The question is at which strain along [110] under uniaxial stress the band gap of In2Tl2IBr2Cl (P4mm) reaches 1.518 eV, within 0.007 eV. I answer it with PBE calculations in the unnamed plane-wave code. I can run the calculations only at the following settings: -3.6, -2.4, -1.2 and 0 %.

Run 1 is at 0 %. It gives 1.553 eV. -1.2 % is my second choice: the first run sat at one end of the available settings and returned a value that was too high, so the remaining options all lie on one side. The run with -1.2 % gives 1.515 eV. This is close enough to 1.518 eV, so no further run is needed. Interpolating between the runs, I would expect exactly 1.518 eV at about -1.11 %.